Matching a chosen lattice thermal conductivity at 300 K within crystals that contain indium

A lattice thermal conductivity at 300 K of 19.16 W/(m K), to within 1.00 W/(m K), is wanted from among 13 crystals that contain indium. The lattice thermal conductivity at 300 K is worked out in UPET with PET-MAD-S 1.6, one crystal at a time. Earlier calculations give the transverse speed of sound of each candidate, as listed below.

```
candidate           transverse speed of sound (km/s)
Al3GaInP5 (R3m)                                 3.66
AlInSbP (Pmm2)                                  2.49
Al3GaInAs5 (R3m)                                2.86
Al2GaInSb4 (P-4m2)                              2.25
AlInP2 (R3m)                                    3.14
In3SbAsP (P3m1)                                 2.12
InSiP (R3m)                                     3.03
In5Sb2As3 (Imm2)                                2.01
Al2GaInSb4 (P3m1)                               2.29
In7Sb2As4P (R3m)                                2.08
InBN2 (P-4m2)                                   3.96
AlIn4As2P3 (R3m)                                2.53
GaIn2SbAs2 (I-4m2)                              2.21
```

Among crystals that contain indium, a higher transverse speed of sound has mostly gone with a higher lattice thermal conductivity at 300 K in earlier results. The search uses this as a guide, within crystals that contain indium. First candidate: In7Sb2As4P. It gives 9.67 W/(m K). Too low. The next candidate should have a higher transverse speed of sound, so AlIn4As2P3 (2.53 km/s) is tried. It gives 19.91 W/(m K). This is the crystal that was looked for, so the search ends here.